Let me now determine at which biaxial strain in the (001) plane the in-plane stress of Si2GeO6 (C222) equals 2.1 GPa to within 0.2 GPa. I calculate it with rigid-ion Morse, running LAMMPS. I can only run the calculation at -1.6, -0.8, +0.8 and +1.6 %, so I will restrict the search to these settings.

I begin at -0.8 %, which gives -1.1 GPa.

The current result is too low. I use the fact that more stretching needs more tensile stress, so +0.8 % is the natural next step. It gives 1.0 GPa.

From a straight line through the two latest points I estimate about +1.64 %. So I run at +1.6 %, the nearest setting available, and find 2.0 GPa.

This is close enough to the target of 2.1 GPa, and the search ends after three runs.